At which biaxial strain in the (001) plane does the effective electron mass of P3N5 (Imm2) reach 1.227 mₑ? A deviation of 0.020 mₑ is allowed. The runs use LDA in VASP 6.6.1. The settings at which a calculation may be performed are restricted to -3.6, -2.4, -1.2 and 0 %.

A first calculation at 0 % gives 0.856 mₑ. An end setting was tried first, and the value was too low. The remaining settings all lie on one side of it. Next comes −1.2 %, which gives 0.941 mₑ. Progress, but not enough. The next run goes further, to −2.4 %. The result is 1.065 mₑ. A straight line through the last two runs reaches the target at about −4.0 %. The nearest available setting is −3.6 %. It gives 1.220 mₑ. This is within the tolerance. The search ends here.